The question is which pressure gives Nb (bcc) a lattice parameter a of 3.3072 Å, within 0.0040 Å. Runs at several settings with EAM in LAMMPS 22 Jul 2025 answer it. For reference, the available settings are 0, 3, 6, 9 and 12 GPa, and no others.

The search starts at 3 GPa, with a result of 3.2881 Å. So far the result is too low, and pressure usually shortens the lattice parameters. The search therefore continues with 0 GPa, and the value becomes 3.3079 Å. The value is now close enough to 3.3072 Å, and the search ends after two runs. For reference, interpolating the results gives about 0.11 GPa as the setting for exactly 3.3072 Å.